Tuning the mean nearest-neighbour distance of GeSb (rock salt) by biaxial strain in the (001) plane

The question is which biaxial strain in the (001) plane brings the mean nearest-neighbour distance of GeSb (rock salt) to 2.900 Å, with a tolerance of 0.001 Å. It is answered with PBE calculations in VASP 6.6.1. Only the following settings can be computed: 0, +1, +2 and +3 %.

Starting at +2 %, the result is 2.898 Å.

The result lies below the target. With only one run the trend is unknown, so +1 % is tried next and gives 2.904 Å. The results for +1 % and +2 % enclose 2.900 Å, yet both fall outside the tolerance, and these two settings are neighbours. The best available result is therefore 2.898 Å, from +2 %. On a straight line between the two, the target is reached at about +1.7 %.